Search over share of P replaced by As for a set band gap in Cd2SiGeP4 (I-4)

Calculations with PBEsol, run in the unnamed code, are used to find the share of P replaced by As at which Cd2SiGeP4 (I-4) has a band gap of 0.4 eV to within 0.1 eV. No settings other than 0, 25, 50, 75 and 100 % are available for calculation.

The first run, at 50 %, gives 0.7 eV. Too high, but a single run cannot show which way to go. A second run at 75 % gives 0.4 eV. The search ends at 75 %: 0.4 eV, within tolerance, after two runs.